Calculations with LDA+SOC in VASP 6.6.1 were run one candidate at a time to find which of 8 crystals that contain manganese gives a net spin moment per atom of 1.059 μB within 0.020 μB. Before these calculations, all structures were relaxed with r2SCAN.

From earlier calculations, the density of states near the Fermi level was available for every candidate:

```
candidate   structure  DOS within 0.2 eV of the Fermi level (states/eV per atom)
MnAu3      Cu3Au type                                                       0.74
MnAg3      Cu3Au type                                                       0.83
Mn3Ge        P6_3/mmc                                                       1.49
Mn6AlNi          Pm-3                                                       1.94
MnPt3      Cu3Au type                                                       0.92
MnCu3      Cu3Au type                                                       0.88
Mn2SiGe          P2_1                                                       0.88
Mn2N            P-31m                                                       0.99
```

The candidates were ordered using a trend found in earlier results for crystals that contain manganese: those with a higher density of states near the Fermi level mostly had a larger net spin moment per atom.

The search started with Mn6AlNi, which gave 1.792 μB.

With the result too high, the search moved to a lower density of states near the Fermi level: Mn2N (0.99 states/eV per atom), which gave 1.217 μB.

To bring the value down, a lower density of states near the Fermi level was needed. MnAg3, at 0.83 states/eV per atom, was calculated and returned 1.045 μB.

This crystal fulfilled the target, 1.059 μB, and the search ended after three runs.